Aim: a crystal among 12 crystals of space group R3m with a maximum zone-centre phonon frequency without LO shift of 330 cm⁻¹, within 20 cm⁻¹. Method: GFN1-xTB in tblite 0.8.0, one candidate at a time. Known values of the volume per atom, from earlier calculations, for each candidate:

| candidate | volume per atom (Å³) |
|---|---|
| In5SbAs2P2 | 28.540 |
| GaInAsP | 24.426 |
| GaAlP2 | 21.937 |
| Al4SbP3 | 22.356 |
| Al2GaInBP5 | 20.669 |
| HfTi3C3N | 10.098 |
| Si5Ge2Sn3 | 25.410 |
| HfSi4C5 | 12.277 |
| Si3Sn | 24.122 |
| Si4Ge4SnC | 21.116 |
| GaIn3BN5 | 13.996 |
| GaIn6P7 | 25.892 |

I guide the choice by a trend seen in earlier results for crystals of space group R3m: those with a larger volume per atom mostly have a lower maximum zone-centre phonon frequency without LO shift.

For the first candidate, Si3Sn, the result is 458 cm⁻¹. Since the result exceeds the target, I choose In5SbAs2P2, with a larger volume per atom of 28.540 Å³. It yields 336 cm⁻¹. This is the crystal sought. The search is complete.